## Finding a crystal with a chosen density among crystals that contain selenium

The task is to find a crystal among 16 crystals that contain selenium whose density is 4.095 g/cm³. A deviation of 0.100 g/cm³ is allowed. We calculate one candidate after another with PET-MAD-S 1.6+D3(BJ) in UPET 0.3.1.

The mean atomic mass is already known for each candidate. The table lists it.

```json
[
  {"candidate": "Mo4Te3Se5 (P3m1)", "mean atomic mass (u)": 97},
  {"candidate": "ZrHf3Se8 (P-1)", "mean atomic mass (u)": 105},
  {"candidate": "Sn2SeS3 (Cm)", "mean atomic mass (u)": 69},
  {"candidate": "Cd10TeSe8S (C222)", "mean atomic mass (u)": 96},
  {"candidate": "BSe (R-3m)", "mean atomic mass (u)": 45},
  {"candidate": "Ga8Se5S3 (P3m1)", "mean atomic mass (u)": 66},
  {"candidate": "HfPtSe2S2 (Cm)", "mean atomic mass (u)": 99},
  {"candidate": "WMoSe2S2 (P-3m1)", "mean atomic mass (u)": 84},
  {"candidate": "Bi4Te4SeS (C2/m)", "mean atomic mass (u)": 146},
  {"candidate": "Ge4SeS7 (P3m1)", "mean atomic mass (u)": 49},
  {"candidate": "Bi2TeSe2 (C2/m)", "mean atomic mass (u)": 141},
  {"candidate": "MgCd4Te3Se2 (R3m)", "mean atomic mass (u)": 101},
  {"candidate": "MoTeSe (P-3m1)", "mean atomic mass (u)": 101},
  {"candidate": "GaSe (P6_3/mmc)", "mean atomic mass (u)": 74},
  {"candidate": "BSe (P-3m1)", "mean atomic mass (u)": 45},
  {"candidate": "Bi2Sb2TeSe3S2 (Pm)", "mean atomic mass (u)": 109}
]
```

Earlier data on crystals that contain selenium help here. In these, the density is mostly higher where the mean atomic mass is higher. This tells us which candidate to try.

The first calculation is for Bi2Sb2TeSe3S2. It gives 6.458 g/cm³. This is too high. So we pick a crystal with a lower mean atomic mass: Ge4SeS7, with 49 u. It gives 4.108 g/cm³. The tolerance is met. We have found the crystal we were looking for.